The following question is considered: which of 11 crystals of space group I4_1/amd has a Debye temperature of 539.5 K, within 10.0 K? The Debye temperature is obtained with PBEsol in GPAW 26.7.0, one candidate after another. Values of the volume per atom are available from earlier calculations for all candidates and are summarised in the following table.

```
candidate  volume per atom (Å³)
SrSi2                      22.2
TiO2                       11.4
InPO4                      11.1
Si2Ge                      21.0
BSbO4                       9.0
SnO2                       13.7
HfGeO4                     11.7
Si                         15.1
LuNbO4                     13.8
HfO2                       14.0
ZrO2                       14.1
```

Among crystals of space group I4_1/amd, earlier results indicate that the Debye temperature is mostly lower where the volume per atom is larger. The candidates are selected with this in mind.

1. The calculation is first performed for SrSi2, yielding a Debye temperature of 397.3 K.
2. To raise the result, a crystal with a smaller volume per atom is required, and Si, with 15.1 Å³, is selected. It gives 544.4 K.

This crystal meets the target of 539.5 K within the tolerance and is thus the one that was sought. The search required two runs.